## Search over share of Ge replaced by Si for a set mean nearest-neighbour distance of In2Ge2O7 (Fd-3m)

In2Ge2O7 (Fd-3m): which share of Ge replaced by Si gives a mean nearest-neighbour distance of 1.8817 Å, to within 0.0040 Å? Calculations with PBE in Quantum ESPRESSO should answer this. We are restricted to 0, 25, 50, 75 and 100 %. Any other setting cannot be run.

Run 1, at 75 %, gives 1.8952 Å. The value is too high, but a single run gives no direction. Tried 50 % next and got 1.9105 Å. A straight line through the last two runs reaches the target at about 97 %. Nearest available setting is 100 %, which gives 1.8832 Å. That meets the target of 1.8817 Å within tolerance. No further runs needed.